This section determines the pressure at which the mean nearest-neighbour distance of Ba2ZrTiO6 (P4/mmm) reaches 2.169 Å, within 0.001 Å, using rigid-ion Morse calculations in LAMMPS 22 Jul 2025. Runs can be carried out at 0, 1.5, 3, 4.5 and 6 GPa, and at no other setting.

The search begins at 4.5 GPa, where the result is 2.163 Å. Physical reasoning fixes the next step. The present value is too low, and pressure usually brings the atoms closer together, so the search continues with 1.5 GPa, giving 2.174 Å. A linear estimate from the last two results places the target near 2.9 GPa. The closest setting available, 3 GPa, yields 2.169 Å. With the result inside the tolerance, the search is complete after three runs.